This search runs through 13 crystals of three elements one by one. It stops at a band gap of 2.2 eV, within 0.2 eV. All calculations use DD-RSH-CAM in the unnamed plane-wave code. The structures were relaxed beforehand with HSE06.

Below, each candidate appears with its known mean atomic mass.

| candidate | mean atomic mass (u) |
|---|---|
| InCuO2 (R-3m) | 52.6 |
| YGaO3 (R-3c) | 41.3 |
| LaGaO3 (R-3c) | 51.3 |
| BaReF6 (R-3m) | 54.7 |
| Ge3Se5O (P1) | 69.9 |
| SrReF6 (R-3m) | 48.5 |
| ZrSnO4 (C2/m) | 45.7 |
| KNbO3 (R3m) | 36.0 |
| CdGeP2 (I-42d) | 61.7 |
| CuScO2 (R-3m) | 35.1 |
| CdPbS2 (C2/m) | 95.9 |
| RePbF6 (R-3m) | 63.4 |
| GaCuSe2 (I-42d) | 72.8 |

For crystals of three elements, mean atomic mass and band gap tend to move in opposite directions. Earlier results show a higher mean atomic mass mostly paired with a smaller band gap. This steers the choice. First up: CuScO2, with a calculated band gap of 4.7 eV. The result is too high. Next is LaGaO3, with a higher mean atomic mass (51.3 u). It gives 6.7 eV. Against expectation, LaGaO3 moved the result away from the target. The mean atomic mass does not explain everything. Since the result is above the target, the next candidate was Ge3Se5O, with a higher mean atomic mass of 69.9 u. This gave 2.2 eV. This is the crystal that was looked for. The search took three runs.